We screen 12 crystals that contain antimony for a mean nearest-neighbour distance of 3.159 Å, within 0.020 Å, calculating one candidate after another with PET-MAD-S 1.6 in UPET.

For all candidates, the mean atomic mass is known beforehand:

```
candidate     structure  mean atomic mass (u)
In4Sb3I3           P2/m                 120.5
Cu12Sn3Sb          Fmm2                  77.5
InBSbAs              Pm                  80.6
BiSb          rock salt                 165.4
SrZrSb2            R-3m                 105.6
Ag5Bi3Sb4          Pmm2                 137.8
Al2GaInSbAs3         Cm                  73.1
VGe2Sb              R3m                  79.5
GaIn4Sb3P2           Cm                  95.6
Ga2Sb3AsP4          R3m                  70.4
ScSbTe2S             Cm                  90.8
Ga5SbAs4             Cm                  77.0
```

The choice is guided by earlier results for crystals that contain antimony: where the mean atomic mass is higher, the mean nearest-neighbour distance is mostly larger as well.

The first candidate is VGe2Sb, with a mean nearest-neighbour distance of 2.575 Å. Since the value falls short of the target, Ag5Bi3Sb4 follows, with a higher mean atomic mass (137.8 u) and a result of 3.004 Å. By a straight line through the two latest results, the target lies near a mean atomic mass of 158.9 u. BiSb, at 165.4 u, is nearest and gives 3.172 Å. This lies within tolerance, so this crystal is the one sought.